Finding the share of In replaced by Mg that gives LaInAg2 (Heusler) a chosen volume per atom

Using VASP 6.6.1 with r2SCAN, we search for the share of In replaced by Mg at which the volume per atom of LaInAg2 (Heusler) equals 23.39 Å³ within 0.02 Å³. Calculations can only be run at the following settings: 0, 25, 50, 75 and 100 %.

At 100 %, the first calculation gives 23.62 Å³. At the extreme setting the value is too high. With no setting further out to try, the search has to continue on the opposite side, and 50 % is the next candidate. Its result is 23.49 Å³. A linear estimate from the last two runs puts the target at about 12 %. The nearest setting we can use is 0 %, giving 23.32 Å³. A straight line through the last two runs reaches the target at about 21 %. The nearest available setting is 25 %, which gives 23.40 Å³. As this falls within the tolerance, we stop the search, having made four runs in total.